For Sc5C3N (P6_3mc) I look for the pressure at which the density comes to 3.363 g/cm³, within 0.008 g/cm³, using PBEsol calculations in VASP 6.6.1. I can only run the calculation at 0, 1.5, 3 and 6 GPa, so I will restrict the search to these settings.

At 0 GPa I obtain 3.326 g/cm³.
Since the value is too low and pressure raises the density, I shift to 1.5 GPa. The result there is 3.366 g/cm³.
This is close enough to the target of 3.363 g/cm³, and the search ends after two runs.